## Matching the band gap of Ca3GeS (Imma) to a target value through the strain along [010] under uniaxial stress

Calculations with r2SCAN in the unnamed plane-wave code are used to find the strain along [010] under uniaxial stress at which Ca3GeS (Imma) has a band gap of 0.774 eV, to within 0.007 eV. No settings other than -4.5, -3, -1.5 and 0 % were considered in the runs.

The first calculation, at 0 %, results in 0.912 eV.

The first run was made at the extreme setting and gave a value that is too high, so only settings on one side remain. The next run, at −1.5 %, gives 0.877 eV.

The last step went the right way but not far enough, so −3 %, further on, is tried next. It gives 0.830 eV.

Linear estimation from the last two results gives about −4.8 %. At −4.5 %, the nearest setting available, 0.778 eV is obtained.

This result lies within the tolerance, so no further runs are made.